Dependence of the in-plane stress of Zr2HfTi2N5 (R3m) on the biaxial strain in the (0001) plane

The question here is which biaxial strain in the (0001) plane gives Zr2HfTi2N5 (R3m) an in-plane stress of -2.97 GPa, within 0.70 GPa. It is answered by a series of MACE-MPA-0 calculations in MACE 0.3.16. Calculations are available only at the settings -1.5, -0.75, +0.75 and +1.5 %.

The search begins at +1.5 %, where the result is 6.51 GPa. At this stage the value was too high. It is known that more stretching needs more tensile stress. The search therefore turned to -0.75 %, and the result was -3.41 GPa. That result is within the tolerance, and the search is complete after two runs.